## Finding a crystal with a chosen band gap among crystals of space group Cm that contain iodine

Which of 12 crystals of space group Cm that contain iodine has a band gap of 0.4 eV, within 0.1 eV? To find out, I calculated the band gap for one candidate at a time. I used PBEsol in VASP 6.6.1. We begin with known values. The following table gives the formation energy of each candidate from earlier calculations.

| candidate | formation energy (eV/atom) |
|---|---|
| Sn4P4I3Br | −0.11 |
| TaCu3As2I2 | −0.03 |
| SnPI | −0.08 |
| Ca4I5Br3 | −1.93 |
| KLi3Tl2I3Br3 | −1.29 |
| Ag10P2S8ICl3 | −0.28 |
| Cu4I3Cl | −0.29 |
| Ge4Sb2IBr | −0.04 |
| Ge4As2IBr | −0.08 |
| K2Ge2I3Br3 | −1.04 |
| TlGeI2Br | −0.63 |
| Ge4P2IBr | −0.07 |

The choice of candidate follows earlier results. For crystals of space group Cm that contain iodine, the band gap mostly falls as the formation energy rises.

The search begins with Ca4I5Br3. Its band gap is 3.5 eV. This is too high. The next choice is Sn4P4I3Br, which has a higher formation energy of −0.11 eV/atom. Its result is 0.3 eV. The result lies within the tolerance. This crystal is the answer, found after two runs.